**Finding a specified density among crystals that contain lithium**

This protocol describes a search through 11 crystals that contain lithium for a density of 13.4 g/cm³, within 0.2 g/cm³. The candidates are calculated one by one with VASP at the PBE level. The following table gives the known mean atomic mass of the candidates.

```
candidate	structure	mean atomic mass (u)
NaLiB2	P-6m2	12.89
Li3S2	Pmna	16.99
LiOs2	cubic Laves	129.13
Na2Li2ZrP2	I4/mmm	30.43
Li3Si5P	P6/mmm	21.36
LiF	P6/mmm	12.97
LiGeN	P6_3mc	31.19
Li2H	Fdd2	4.96
LiCl	wurtzite	21.20
LiSb2	P6/mmm	83.49
Li2GeAs2	I4/mmm	47.27
```

Among crystals that contain lithium, a higher mean atomic mass mostly goes with a higher density, as earlier results show. We use this to choose which candidate to calculate. We begin with NaLiB2. Result: 1.6 g/cm³. Since we are below the target, we move to a higher mean atomic mass. LiOs2, at 129.13 u, gives 13.5 g/cm³. This crystal is therefore the one we were looking for, and the search ends after two runs.